At what pressure does the mean nearest-neighbour distance of Pb2TeS (P4/nmm) come to 2.9509 Å, within 0.0030 Å? To find out, we ran r2SCAN calculations in VASP 6.6.1 at several settings. Runs are only possible at the following settings: 0, 1.5, 3 and 4.5 GPa.

A first run at 0 GPa comes out at 2.9957 Å. Our current value is too high. Physics points the way here: pressure usually brings the atoms closer together. Following that, we moved to 1.5 GPa and obtained 2.9719 Å. From a straight line through the previous two points, the target should lie at roughly 2.8 GPa. Running at the nearest setting, 3 GPa, gives 2.9499 Å. With that, the result sits within the tolerance of the target, and the search closes after three runs.